A search over strain along [0001] under uniaxial stress for a chosen band gap of Li4TaNb2BiO12 (R3)

To find the strain along [0001] under uniaxial stress at which Li4TaNb2BiO12 (R3) had a band gap of 2.19 eV, within 0.02 eV, a series of rev-vdW-DF2 calculations was run in CP2K. These calculations were based on structures that had earlier been relaxed with PBEsol. Only the settings -3, -1.5, 0, +1.5 and +3 % were available for the runs.

The search began at +1.5 %, which gave 1.92 eV. Too low a value had been obtained, and with only one run the direction was unclear. At +3 %, the second run gave 1.81 eV.

Drawing a straight line through the last two results placed the target near -2.2 %. The closest setting available was -1.5 %, and it gave 2.11 eV. A straight line through the last two runs reached the target at about -2.7 %. The nearest available setting was -3 %, which gave 2.19 eV. This met the target within the tolerance, which concluded the search.